**Searching crystals of space group R3m that contain selenium for a target formation energy**

Which of these 11 crystals of space group R3m that contain selenium has a formation energy of -0.186 eV/atom, within 0.040 eV/atom? The formation energy is calculated for one candidate at a time with PBEsol in VASP. The mean atomic mass of every candidate is already known and listed below.

| candidate | mean atomic mass (u) |
|---|---|
| Zn3Cd2Se4S | 76.89 |
| Na2Cd3SeS3 | 62.04 |
| LiCoSeO | 40.21 |
| Mg5Se4S | 46.95 |
| GeSb2Te3Se | 111.13 |
| MnFeSeS | 55.45 |
| Mg3Zn2Se2S3 | 45.78 |
| BePbSeS | 81.81 |
| Zn3BeCd3Se7 | 78.23 |
| Zn3Cd5Se7S | 83.94 |
| Pb7Se3S4 | 129.68 |

For crystals of space group R3m that contain selenium, the mean atomic mass and the formation energy have mostly risen together in earlier results. So we pick candidates with that in mind.

First up is Zn3Cd2Se4S, with a formation energy of -0.625 eV/atom. Since the result is too low, we turn to GeSb2Te3Se, which has a higher mean atomic mass (111.13 u). It gives -0.021 eV/atom. The last result sits above the target. Next comes Zn3Cd5Se7S, with its lower mean atomic mass of 83.94 u, and it gives -0.585 eV/atom. The window for the mean atomic mass is 83.94 u to 111.13 u, based on the results so far and the rule guiding the search. Checked against the untried candidates, it comes up empty. The nearest value we found was -0.021 eV/atom, for GeSb2Te3Se. The search ends without a match.